The band gap of NaLiO (P4/nmm) as a function of biaxial strain in the (001) plane

I looked for the biaxial strain in the (001) plane at which NaLiO (P4/nmm) has a band gap of 3.41 eV, allowing 0.01 eV either way, and used PBEsol in Elk for every run. Runs can be done at -2.4, -1.6, -0.8 and 0 % and at no other setting.

My first run was at 0 %. It gave 3.36 eV.

My first run used a setting at one end of the available range, and its value was already too low. That left only the settings on one side, so I ran −1.6 % next, which gave 3.46 eV.

Following a straight line through the last two runs leads to about −0.80 %. The nearest available setting, −0.8 %, gave 3.41 eV.

Since this lies within the tolerance, no further runs were needed. The search took three runs in total.